The task is to find, among 11 crystals that contain carbon, a crystal with a maximum instantaneous d-shell moment of 1.69 μB to within 0.01 μB. Each candidate is calculated in turn with PBEsol+DMFT in w2dynamics. Before these calculations, the structures had been relaxed with r2SCAN. The calculations assume a paramagnet at 600 K. The table below gives the maximum lasting d-shell moment of each candidate, taken from earlier calculations.

```
candidate         max. lasting moment of a d shell (μB)
HfTaVC3 (Imm2)                                    0.253
Ta3MoC4 (Pm-3m)                                   0.176
V2GeC (P6_3/mmc)                                  0.142
ZrNbWC3 (P3m1)                                    0.000
VW2CN2 (Amm2)                                     0.100
Hf5NbC3 (P31m)                                    0.115
ZrMo2CN2 (Imm2)                                   0.162
VMoC (P2/m)                                       0.108
Hf2TiC3 (I4/mmm)                                  0.042
Ti4CN2 (I4/mmm)                                   0.156
Mn2C (I4/mcm)                                     1.033
```

Among crystals that contain carbon, a larger maximum lasting d-shell moment has mostly gone with a larger maximum instantaneous d-shell moment in earlier results, which helped direct the search.

We begin with HfTaVC3, which gives 1.78 μB. This is too high, so a crystal with a smaller maximum lasting d-shell moment comes next: Hf5NbC3, whose maximum lasting d-shell moment is 0.115 μB. It gives 1.70 μB. That places it within the tolerance, and the search concludes after two runs.